# Identification of a crystal with the required minimum direct gap among crystals of three elements

Among 16 crystals of three elements, one with a minimum direct gap of 1.5 eV within 0.3 eV is searched for. Each candidate is calculated in turn with G0W0@PBE using VASP. Prior to these calculations, the structures had been relaxed with PBEsol. Each candidate is listed below together with its known mean atomic mass.

```
candidate                  mean atomic mass (u)
LiAsF6 (R-3)                               24.5
KYS2 (R-3m)                                48.0
HgPbSe2 (P3m1)                            141.4
LaAlH6 (R-3m)                              21.5
SrHfO3 (cubic perovskite)                  62.8
Hf3TiO8 (P-4m2)                            59.3
Mg4As2Te (P-6m2)                           53.5
BaSnS2 (R-3m)                              80.0
LiRhO2 (R-3m)                              35.5
LiScS2 (R-3m)                              29.0
LaScO3 (P3m1)                              46.4
CsSbF6 (R-3)                               46.1
MgCO3 (R-3c)                               16.9
TaSbO5 (Pm)                                54.7
NaIO4 (I4_1/a)                             35.6
ZrPdGe (half-Heusler)                      90.1
```

Earlier results for crystals of three elements show that those with a higher mean atomic mass mostly have a smaller minimum direct gap. This is used to guide the choice of candidates.

A minimum direct gap of 5.6 eV is obtained for LaScO3, the first candidate.

Since the value is too high, ZrPdGe is calculated next for its higher mean atomic mass of 90.1 u. The result is 1.8 eV.

This crystal is therefore the one that was sought, and the search ends.